We search for the biaxial strain in the (100) plane at which the in-plane stress of LiMg6MnO8 (P4/mmm) reaches -4.7 GPa within 0.7 GPa, computing each run with PBEsol in the unnamed plane-wave code. The setup permits runs at -2, -1, +1 and +2 %. No intermediate or further settings enter the calculation.

We begin with a run at -2 %. It gives -6.9 GPa. The current value is too low. Since more stretching needs more tensile stress, the search moves to +1 %, which gives 2.9 GPa. A straight line through the last two runs reaches the target at about -1.3 %. The nearest available setting is -1 %, and it gives -3.2 GPa. No setting meets the tolerance. The results for -2 % and -1 %, which are neighbours, bracket the target of -4.7 GPa. We report -1 %, with -3.2 GPa, as the closest, and linear interpolation places the target near -1.4 %.